For SnS2 (CdI2 type), the share of S replaced by Se that brings the volume per atom to 24.69 Å³ within 0.20 Å³ was sought through calculations with r2SCAN+D3(BJ) in the unnamed plane-wave code. The settings available for the runs are limited to 0, 12.5, 50, 87.5 and 100 %.

A first run was made at 100 % and gave 26.30 Å³. With the first run placed at the end of the range and its value found to be too high, the settings on one side were excluded. The calculation at 87.5 % followed and gave 25.91 Å³. By a linear estimate, the target is reached at about 48 %. The run at the nearest setting, 50 %, yielded 24.71 Å³. The value agrees with the target of 24.69 Å³ within the tolerance, and the search was therefore stopped after three runs.

All runs are summarized below in chronological order.

```
share replaced (%)  volume per atom (Å³)
100                                26.30
87.5                               25.91
50                                 24.71
```